Among 8 films that contain arsenic, one with an ionisation energy of 4.880 eV, within 0.020 eV, is sought. The ionisation energy is calculated for one candidate at a time at the PBE+D3(BJ) level with PySCF 2.15.1. The geometries used here were obtained from an earlier relaxation with PBEsol. The following table lists the candidates together with their band gap, taken from earlier calculations.

| candidate | crystal structure | film | band gap (eV) |
|---|---|---|---|
| AsP(11-20) | R3m | 5.4 Å | 0.337 |
| In2AsP(110) | – | 9 Å, P at the surface | 0.940 |
| In2AsN(110) | – | 9 Å, N at the surface | 0.164 |
| Al2AsP(010) | Pmc2_1 | 20.4 Å | 1.420 |
| In3SbAsP(11-20) | P3m1 | 8.7 Å | 0.927 |
| Al2B3As5(11-20) | R3m | 3.6 Å | 1.513 |
| InAs(110) | – | 9 Å, As at the surface | 0.887 |
| In2SbAs(110) | – | 9 Å, Sb at the surface | 0.653 |

Candidates are selected on the basis that, for films that contain arsenic, earlier results mostly link a larger band gap with a higher ionisation energy.

1. The search begins with Al2B3As5(11-20), for which an ionisation energy of 5.338 eV is calculated.
2. As the result is too high, InAs(110) is calculated next, its band gap of 0.887 eV being smaller. It yields 4.887 eV.

The target of 4.880 eV is thus met by this crystal, and no further candidates were examined.